Finding the thickness of a hydrogen-capped film with (110) faces that gives GeSn (zinc blende) the wanted minimum direct gap

For GeSn (zinc blende), the minimum direct gap is to be brought to 0.763 eV, within 0.060 eV, by varying the thickness of a hydrogen-capped film with (110) faces. Calculations with PBEsol in GPAW 26.7.0 supply the values. Calculations are available only at 4.3, 6.5, 8.6 and 10.8 Å.

The search begins at 10.8 Å, which gives 0.544 eV. A value too low at the extreme setting leaves settings on one side only. Of these, 6.5 Å comes next. Its result is 1.200 eV. The target is bracketed by the runs at 6.5 Å and 10.8 Å. The run at 8.6 Å, which lies between them, gives 0.794 eV. This is within the tolerance, and the search ends.

The following table summarises each run in turn, from first to last.

<table>
<tr><th>thickness (Å)</th><th>minimum direct gap (eV)</th></tr>
<tr><td>10.8</td><td>0.544</td></tr>
<tr><td>6.5</td><td>1.200</td></tr>
<tr><td>8.6</td><td>0.794</td></tr>
</table>